### Searching over the strain along [001] under uniaxial stress for a target uniaxial stress in HfSiO4 (I4_1/amd)

For HfSiO4 (I4_1/amd), which strain along [001] under uniaxial stress gives a uniaxial stress of 3.182 GPa, to within 0.400 GPa? Calculations with GAM, run in VASP, will tell us. Calculations can only be run at the following settings: -1, -0.5, +0.5 and +1 %.

The first run, at -0.5 %, gives -1.821 GPa. The current value is too low, and more stretching needs more tensile stress. This points towards +0.5 %, where the result is 1.766 GPa. From a straight line through the two most recent points, the target lies near +0.89 %. At +1 %, the nearest available setting, the result is 3.442 GPa. The target of 3.182 GPa is met within the tolerance, and the search ends here.

For reference, all of the runs are collected in the following table in the order they were made.

\begin{tabular}{lr}
\hline
strain (\%) & uniaxial stress (GPa) \\
\hline
-0.5 & -1.821 \\
0.5 & 1.766 \\
1 & 3.442 \\
\hline
\end{tabular}